The density of states near the Fermi level of films that contain vanadium and the choice of a candidate

Here the task is to find, among 15 films that contain vanadium, a crystal with a density of states near the Fermi level of 0.71 states/eV per atom, within 0.03 states/eV per atom. The density of states near the Fermi level is calculated in the unnamed plane-wave code with PBEsol, candidate by candidate. The mean nearest-neighbour distance of every candidate is known from previous calculations and is collected in the following table.

```
candidate,crystal structure,film,mean nearest-neighbour distance (Å)
VO2(101),rutile,9.5 Å,1.788
VNi2(100),Immm,7.5 Å,2.384
V3GeN(110),Cmcm,5.7 Å,1.999
HfVN2(11-20),P-6m2,5.9 Å,1.988
VMoN2(11-20),P-6m2,4.2 Å,1.989
Ta6V7(10-11),R-3m,12.8 Å,2.572
ZrVSe4(010),Pc,19.0 Å,2.514
V2MnFe(110),P4/mmm,6.0 Å,2.395
V2CoRhGe2(100),Pmn2_1,7.4 Å,2.320
Li4VMnO4F2(100),–,"9 Å, Mn at the surface",1.912
VNi2Si3(111),–,"12 Å, V at the surface",2.299
TaVC2(110),P4/mmm,10.8 Å,2.084
TiVC2(110),P4/mmm,10.5 Å,2.040
VCrAs2(010),Pmc2_1,18.5 Å,2.369
Ta2NbV2Si2Ge2(001),–,"13 Å, V at the surface",2.587
```

Earlier results for films that contain vanadium show that those with a larger mean nearest-neighbour distance mostly have a higher density of states near the Fermi level. This relation guides the choice among the candidates.

First, VNi2Si3(111) is calculated. Its density of states near the Fermi level comes out as 0.63 states/eV per atom.

This is too low, so a crystal with a larger mean nearest-neighbour distance comes next: VCrAs2(010), with a mean nearest-neighbour distance of 2.369 Å. It gives 0.73 states/eV per atom.

This crystal is therefore the one sought, and the search ends.